## Locating a prescribed electron affinity within a set of films that contain selenium

The search covers 10 films that contain selenium. The target is an electron affinity of 3.946 eV with a tolerance of 0.050 eV, and each candidate is calculated singly with HSE06 in VASP 6.6.1. All calculations start from structures that had been relaxed with PBEsol. The band gap of every candidate is known from earlier calculations. The following table collects these values.

<table>
<tr><th>candidate</th><th>crystal structure</th><th>film</th><th>band gap (eV)</th></tr>
<tr><td>Sc2GeTe3Se(010)</td><td>Imm2</td><td>8.7 Å</td><td>0.87</td></tr>
<tr><td>MgZnSe2(11-20)</td><td>P3m1</td><td>4.1 Å</td><td>3.91</td></tr>
<tr><td>GaCuSeS(010)</td><td>Cc</td><td>11.5 Å</td><td>2.29</td></tr>
<tr><td>Cd2HgSeS2(11-20)</td><td>P3m1</td><td>8.4 Å</td><td>2.13</td></tr>
<tr><td>Cd4TeSe3(10-10)</td><td>–</td><td>15 Å, Te at the surface</td><td>1.45</td></tr>
<tr><td>Li2Se(111)</td><td>antifluorite</td><td>6.9 Å</td><td>4.01</td></tr>
<tr><td>MgHg2SeS2(11-20)</td><td>P3m1</td><td>6.3 Å</td><td>2.27</td></tr>
<tr><td>NaInSe2(11-20)</td><td>R-3m</td><td>7.9 Å</td><td>2.77</td></tr>
<tr><td>ZnCdSe2(010)</td><td>Cm</td><td>8.3 Å</td><td>2.77</td></tr>
<tr><td>Sn2Sb2Te4Se(010)</td><td>Cm</td><td>12.2 Å</td><td>0.51</td></tr>
</table>

In films that contain selenium, the electron affinity and the band gap have mostly varied in opposite directions in earlier results. The search relies on this tendency when choosing candidates.

MgZnSe2(11-20) is calculated first. The result is 2.973 eV. Since the result is too low, a candidate with a smaller band gap is chosen. NaInSe2(11-20) has a band gap of 2.77 eV and gives 3.283 eV. The value falls short of the target, so the search moves to a smaller band gap. The next candidate, MgHg2SeS2(11-20), has 2.27 eV. It yields 3.913 eV. This crystal is therefore the one sought, and the search ends.